Here we search for the biaxial strain in the (001) plane at which the volume per atom of Na2La2Ti3O10 (I4/mmm) equals 12.597 Å³ to within 0.030 Å³, using PET-OMAD-S in UPET. Calculations are only available at the following settings: 0, +1.5, +3 and +4.5 %.

To begin with, we calculate at +3 % and get 12.796 Å³. So far the result is too high. We know that stretching a crystal usually gives it more volume, and that points the search toward 0 %. The run with 0 % gave 12.408 Å³. Drawing a straight line through the last two results puts the target at about +1.5 %. We run at +1.5 %, the closest setting available, and get 12.588 Å³. That is inside the tolerance for a target of 12.597 Å³, so we stop after three runs.